The aim is to find, by calculation with PBEsol in the unnamed plane-wave code, the biaxial strain in the (0001) plane for which the maximum zone-centre phonon frequency without LO shift of Ba4Ta2O9 (P6_3/m) equals 779 cm⁻¹ within 2 cm⁻¹. Calculations are available at -2.4, -1.2, 0, +1.2 and +2.4 % and at no other settings.

The search opens with a run at 0 %, which gives 789 cm⁻¹. With only one value, and that one above the target, the direction of the next step is not yet known. A run at +1.2 % is therefore added, giving 779 cm⁻¹. Since this falls within the tolerance, the search is complete.